Biaxial strain in the (110) plane as a control on the density of TiBeCo2 (Heusler)

For TiBeCo2 (Heusler), we search for the biaxial strain in the (110) plane that yields a density of 6.730 g/cm³ within 0.009 g/cm³, running PBEsol calculations in VASP 6.6.1. Runs are available at 0, +0.75, +1.5 and +2.25 % and at no other settings.

Starting at +0.75 %, we find 6.854 g/cm³. The search now has a value that is too high. Because stretching a crystal usually lowers its density, it turns to +1.5 %, and this run produces 6.793 g/cm³. Drawing a straight line through the two latest results puts the target near +2.27 %. At +2.25 %, the closest setting on offer, the result is 6.732 g/cm³. The value now falls within the tolerance, which ends the search after three runs.